At which strain along a shortest lattice vector under uniaxial stress does W2MoSeS5 (single layer) have a minimum direct gap of 1.712 eV? We accept a deviation of 0.005 eV. The calculations use PBEsol in Quantum ESPRESSO. You can run the calculation at -1, -0.5, 0, +0.5 and +1 %, but at no other setting.

The first run is at 0 %. It gives 1.758 eV. This is too high. One run does not show which way to go. So we make a second run at -1 %. It gives 1.805 eV. A straight line through the last two points crosses the target near +0.98 %. The closest setting we can run is +1 %. It gives 1.710 eV. This lies within the tolerance. The search took three runs.